Thickness of a film with (001) faces as a means of setting the density of states near the Fermi level of TiC (rock salt)

This entry records the search for the thickness of a film with (001) faces at which the density of states near the Fermi level of TiC (rock salt) reaches 0.127 states/eV per atom, within 0.002 states/eV per atom. Each run is a PBEsol calculation performed in GPAW 26.7.0. Calculations are available only at the following settings: 4.3, 8.6, 12.9 and 17.2 Å.

At 12.9 Å, the initial calculation yields 0.132 states/eV per atom. This is above the target. Since a single run does not show which direction to take, a second run is made at 8.6 Å. It gives 0.164 states/eV per atom. As the last step increased the distance from the target, the direction is reversed and a run at 17.2 Å follows. It yields 0.127 states/eV per atom. The deviation from the target is within the tolerance, and the search stops here.